The question addressed here is which biaxial strain in the (001) plane gives Si5GeN8 (Pm) an effective hole mass of 1.131 mₑ, with a tolerance of 0.006 mₑ. The answer is obtained from PBE calculations in Quantum ESPRESSO. Runs can be carried out at -1.5, -0.75, 0, +0.75 and +1.5 % only.

The first run, at 0 %, gives 1.108 mₑ. Being below the target, this result calls for a second run to show the direction of change. At -1.5 %, the value is 1.196 mₑ. With the target bracketed by -1.5 % and 0 %, the setting -0.75 % between them is chosen next. The result is 1.127 mₑ. The result matches the target within the tolerance, and the workflow stops after three runs. From the runs on either side, the setting that gives exactly 1.131 mₑ is estimated by interpolation to be about -0.793 %.